Which of the crystals of space group P4/mmm has the desired density?

Among 12 crystals of space group P4/mmm, I looked for one with a density of 6.14 g/cm³ (within 0.20 g/cm³), calculating candidates one by one with CHGNet 0.3.0 in the chgnet package. For guidance, the table gives the known mean atomic mass of every candidate.

```
candidate  mean atomic mass (u)
HfTiGe2O6                 46.76
Ba2TaBiO6                 76.06
VPbNO2                    60.83
Ca2NbFeO6                 32.49
AuPd                     151.69
Ba2NbBiO6                 67.25
ScPb2SbO6                 67.71
SrCaZr2O6                 40.61
YCd4PO4                   63.35
GaNi6Ge                   61.81
HfTiSn2O6                 55.98
KSn2BiO6                  58.15
```

Among crystals of space group P4/mmm, a higher mean atomic mass has generally gone together with a higher density in earlier results. The selection here is guided accordingly.

The calculation for Ba2TaBiO6, the first candidate, gives 7.69 g/cm³. Since the result is above the target, I chose a crystal with a lower mean atomic mass, namely KSn2BiO6 (58.15 u), which gave 6.98 g/cm³. A linear estimate from the last two points places the target near a mean atomic mass of 36.96 u. The closest remaining candidate is SrCaZr2O6, at 40.61 u, which yielded 4.61 g/cm³. Draw a straight line through the last two points. It reaches the target at a mean atomic mass of roughly 51.93 u. HfTiSn2O6, at 55.98 u, is the closest match left. It gives 7.01 g/cm³. A linear estimate from the last two results points to a mean atomic mass near 50.41 u. The closest remaining candidate is HfTiGe2O6, at 46.76 u, which gives 6.10 g/cm³. With this result, the crystal sought has been found, after five runs.